The task is to pick out, among 11 crystals of two elements, one with a volume per atom of 19.174 Å³, within 0.800 Å³. Each candidate is calculated in turn with vdW-DF2 in VASP. The mean atomic mass of all candidates is already available and is shown below.

```
candidate,structure,mean atomic mass (u)
CO2,Pa-3,15
MgO,rock salt,20
Mg2Si,antifluorite,26
HgCl2,Pnma,90
Be2Si,antifluorite,15
MoB,I4_1/amd,53
Al2O3,Cmc2_1,20
Al2O3,R-3c,20
Zr3O,R-3c,72
Se2C,Pa-3,57
Al2O3,C2/m,20
```

Among crystals of two elements, the mean atomic mass and the volume per atom tend to rise together in earlier results, so a higher mean atomic mass points to a larger volume per atom. This helps decide where to look. The search starts with Al2O3 (R-3c), which gives 9.018 Å³. Since the value is below the target, the search moves to a crystal with a higher mean atomic mass, namely MoB (53 u), which gives 10.899 Å³. The value lies below the target. A higher mean atomic mass is needed, and HgCl2, with 90 u, gives 29.758 Å³. Following a straight line through the last two points leads to a mean atomic mass of about 69 u. The best match left is Zr3O, with 72 u, and the calculation returns 19.074 Å³. This result is close enough to the target of 19.174 Å³, which makes this crystal the one sought.